The question addressed is which pressure gives Sb2Te3 (C2/m) a change in volume per atom of -4.0 % to within 0.2 %. The answer comes from a series of PBE+D3(BJ) calculations in GPAW. Runs are possible only at the following settings: 0.5, 1, 1.5 and 2 GPa.

A first calculation at 0.5 GPa yields -1.5 %. With the starting setting at the edge of what is available and its result above the target, the search can only proceed in one direction. It moves to 1.5 GPa, where the calculation returns -4.0 %. This meets the target within the allowed tolerance, and the search ends with two runs in total.